The aim here is to find the strain along [111] under uniaxial stress at which KH (rock salt) has a mean nearest-neighbour distance of 2.7919 Å, to within 0.0010 Å, using PBEsol in VASP. The choice is restricted to the settings -2, -1, 0, +1 and +2 %, since runs are possible at these values only.

A first calculation at 0 % yields 2.8020 Å. So far the value is too high. Since stretching a crystal usually moves its atoms apart, the next run moves to the side that this points to, with −2 %, and gives 2.7925 Å. This meets the tolerance, and the search ends here, having taken two runs in total.